The task is to find, among 12 crystals of four elements, one whose mean nearest-neighbour distance is 2.5635 Å, within 0.0300 Å. I calculate candidates one by one with SevenNet-l3i5 in SevenNet. Here is the known mean atomic mass of every candidate.

```
candidate     structure  mean atomic mass (u)
BiSbN2Cl2          Cmmm                 71.61
Lu2AlGaO6            R3                 54.26
Na2Zn2SbAs         P4mm                 62.24
LiAgSnN2          P-4m2                 52.31
BaSrNb2O6        P4/mmm                 50.68
Ba4Mg2P3Cl3        C2/m                 66.43
Zn4Hg2TeSe5        P3m1                 98.76
In2CdSnO6         P-6m2                 55.68
BaZrAl2O6         I-42m                 37.85
Al2Ga3As3P2         R3m                 54.98
Ti2Al5Ni2Rh5       P4mm                 61.61
Zr2HfTiO8          Cmmm                 44.73
```

Among crystals of four elements, a higher mean atomic mass mostly goes with a larger mean nearest-neighbour distance, according to earlier results. That guides which candidate I try. For BiSbN2Cl2, the first candidate, the mean nearest-neighbour distance comes out at 2.3146 Å. That is too low, so I take a crystal with a higher mean atomic mass next: Zn4Hg2TeSe5, whose mean atomic mass is 98.76 u. It gives 2.5523 Å. It falls within the tolerance, so this crystal is the one, found after two runs.